The question here is which biaxial strain in the (100) plane brings the in-plane stress of Mg2AlCuSe4 (I-42m) to -1.97 GPa, within 0.20 GPa. I ran r2SCAN in the unnamed plane-wave code to find it. The available runs cover -3, -1.5, +1.5 and +3 % and nothing in between.

The first run, at +1.5 %, gives 0.90 GPa. With the value too high, I used what is known from physics: more stretching needs more tensile stress. That pointed me to -1.5 %, and the run gave -0.98 GPa.

Drawing a straight line through the last two results puts the target at about -3.1 %. At -3 %, the nearest setting I can use, the result is -2.03 GPa. This lies close enough to the target of -1.97 GPa, and I stopped after three runs.

The table below gives every run, in the order in which I ran them.

```
strain (%)  in-plane stress (GPa)
1.5                          0.90
-1.5                        -0.98
-3                          -2.03
```